The aim was to find the shear strain between [0001] and [11-20] at which the mean nearest-neighbour distance of SnS2 (CdI2 type) reached 2.5837 Å within 0.0006 Å. This was determined from PBEsol+D3 calculations in SIESTA 5.4.2. The grid of settings comprised 0, +1.2, +2.4 and +3.6 % only.

The search began at 0 %, where the value was 2.5908 Å.

Since the result from the extreme setting used first was too high, all remaining candidates lay on one side of it. The run with +2.4 % followed and yielded 2.5835 Å.

This lay close enough to the target of 2.5837 Å, and the search stopped after two runs.